At what biaxial strain in the (0001) plane does the density of Fe2SiGe (P-6m2) reach 6.342 g/cm³, within 0.010 g/cm³? Calculations with MACE-MPA-0 in MACE answer this. Calculations can be done for 0, +1, +2 and +3 % and for no other setting.

Start at 0 %. This gives 6.522 g/cm³.

The value so far is too high. Since stretching a crystal usually lowers its density, the next setting is +2 %. It gives 6.342 g/cm³. The target is 6.342 g/cm³, and this result lies within the tolerance. We stop here.